## A worked example: screening point defects in crystals that contain silicon by substitution energy

Among 14 point defects in crystals that contain silicon, we look for one whose substitution energy comes to 3.0 eV, allowing 0.1 eV either way. We calculate the substitution energy with PBEsol in the unnamed code, one crystal at a time. The table below lists the change in volume per atom of each candidate, known from earlier calculations.

```
candidate	crystal structure	defect	change in volume (%)
Ti6AlSiC4	P-6m2	O-doped, cell of 48 atoms	-0.478
Pt2Si3Sn2C3	P3m1	B-doped, cell of 40 atoms	0.311
HfCoNiSi2	C2/m	Ga-doped, cell of 30 atoms	0.694
LaSi	Pnma	Al-doped, cell of 32 atoms	0.786
ZrSiO4	I4_1/amd	Cr-doped, cell of 48 atoms	0.963
Sc4Ir7Si6	Im-3m	Zr-doped, cell of 34 atoms	0.201
ScInSi2O7	C2	Cd-doped, cell of 44 atoms	0.776
V3Si	Pm-3n	Nb-doped, cell of 32 atoms	1.329
MgSiN2	P3m1	S-doped, cell of 36 atoms	5.029
ThRh2Si2	I4/mmm	Bi-doped, cell of 25 atoms	3.501
SiGe5N8	Pm	In-doped, cell of 28 atoms	3.476
NbSi5C6	P3m1	B-doped, cell of 48 atoms	0.898
Pd2Pt2SiGe	Cm	Ni-doped, cell of 36 atoms	-0.298
Pt2SiGe	P2_1/m	Ga-doped, cell of 32 atoms	0.144
```

Let us use what is already known about point defects in crystals that contain silicon. For these crystals, earlier results show that a larger change in volume per atom mostly comes with a higher substitution energy, and this helps us decide which candidate to try. The first candidate is B-doped Pt2Si3Sn2C3. Its substitution energy comes out as 0.4 eV. Too low, so next comes In-doped SiGe5N8 with a larger change in volume per atom of 3.476 %, giving 2.9 eV. This falls within the tolerance, so the search is complete after two runs, and this crystal is our answer.